To identify which of 12 crystals with the rock-salt structure has a band gap of 3.2 eV, within 0.3 eV, candidates are calculated singly with TPSS in Quantum ESPRESSO. Structural relaxation preceded these calculations and was carried out with PBE.

The mean atomic mass of each candidate is already known and is listed below.

```json
[
  {"candidate": "ZnO", "mean atomic mass (u)": 40.69},
  {"candidate": "NaF", "mean atomic mass (u)": 20.99},
  {"candidate": "AgBr", "mean atomic mass (u)": 93.89},
  {"candidate": "CaSi", "mean atomic mass (u)": 34.08},
  {"candidate": "NiSi", "mean atomic mass (u)": 43.39},
  {"candidate": "MgS", "mean atomic mass (u)": 28.18},
  {"candidate": "SrS", "mean atomic mass (u)": 59.84},
  {"candidate": "LiF", "mean atomic mass (u)": 12.97},
  {"candidate": "MgO", "mean atomic mass (u)": 20.15},
  {"candidate": "BaO", "mean atomic mass (u)": 76.66},
  {"candidate": "AgF", "mean atomic mass (u)": 63.43},
  {"candidate": "AgCl", "mean atomic mass (u)": 71.66}
]
```

Among crystals with the rock-salt structure, those with a higher mean atomic mass have mostly had a smaller band gap in earlier results, and the search uses this as a guide.

The calculation for AgCl, chosen first, gives a band gap of 1.1 eV.

Too low. Moving to a lower mean atomic mass, the next candidate is SrS (59.84 u), with a result of 2.6 eV.

With the result too low, the search turns to a lower mean atomic mass. NiSi, with 43.39 u, gives 0.0 eV.

The result of NiSi did not follow the working rule and moved away from the target. Other factors besides the mean atomic mass are involved, and further candidates are calculated. Since the value falls short of the target, a crystal with a lower mean atomic mass is chosen next. This is LiF, at 12.97 u, which gives 9.2 eV.

Drawing a straight line through the two latest results gives a mean atomic mass of roughly 32.81 u. Among the candidates left, CaSi (34.08 u) is closest and gives 0.0 eV.

Linear estimation from the last two results places the target near a mean atomic mass of 26.74 u. The closest remaining candidate is MgS, at 28.18 u, which gives 3.2 eV.

The result agrees with the target of 3.2 eV within the tolerance. The search ends with this crystal.